Question: at which biaxial strain in its plane does the work function of VSnSe4 (single layer) reach 5.675 eV, within 0.009 eV? Calculations with optB86b-vdW in VASP 6.6.1 are used to answer it. Prior to the calculations, each structure was relaxed with PBE. Runs are available only at -0.75, 0, +0.75 and +1.5 %.

Run 1 was made at 0 % and gave 5.647 eV. Since the value is too low and the direction is not yet known, a second run was made at +1.5 %. It gives 5.732 eV. On a linear estimate the target lies at about +0.49 %. Running at the nearest available setting, +0.75 %, yields 5.690 eV. The search ends without a match. The target of 5.675 eV lies between the results for 0 % and +0.75 %, two neighbouring settings, but neither is within tolerance. The closest is +0.75 %, with 5.690 eV. A straight line between the two results reaches the target at about +0.49 %.